Finding the biaxial strain in the (001) plane at which Si3Ge3N8 (Pm) reaches a target band gap

We want a band gap of 3.23 eV for Si3Ge3N8 (Pm), within 0.03 eV. The setting to change is the biaxial strain in the (001) plane. All runs are PBEsol calculations in CP2K 2026.2. Only a fixed set of settings can be used. These are -3, -2, -1 and 0 %.

We begin with 0 % and obtain 3.15 eV.

The first run already sat at an end of the range and came out too low. So the search can only move in one direction. We try -2 % next. It gives 3.38 eV.

By a straight line through the last two runs, the target lies near -0.7 %. The nearest setting is -1 %. It yields 3.28 eV.

We end with the pair -1 % and 0 %. They are neighbours, and their results lie on either side of 3.23 eV. Neither is within the tolerance. The closer one is -1 %, at 3.28 eV. Along a straight line between the two results, the target would be reached at about -0.6 %.